The question is at which share of Zn replaced by Cd the transverse speed of sound of ZnS (zinc blende) reaches 2.640 km/s, within 0.060 km/s. I answer it with PET-OMAD-S calculations in UPET 0.3.1. Runs are available only at 0, 25, 50, 75 and 100 %.

My first setting was 75 %, which gives 2.114 km/s. Too low. A single run gives no direction, so I added a run at 100 % and got 1.853 km/s.

The straight line through the last two results meets the target at about 25 %. At 25 %, the closest setting, the result is 2.542 km/s. Closer, but still short of the target. Going further, to 0 %, gives 2.820 km/s. The search ends without a match. Between the neighbouring settings 0 % and 25 % the result crosses 2.640 km/s, but neither run is within tolerance. I record 25 % as the closest, with 2.542 km/s, and estimate by straight-line interpolation that 2.640 km/s would be reached at about 16 %.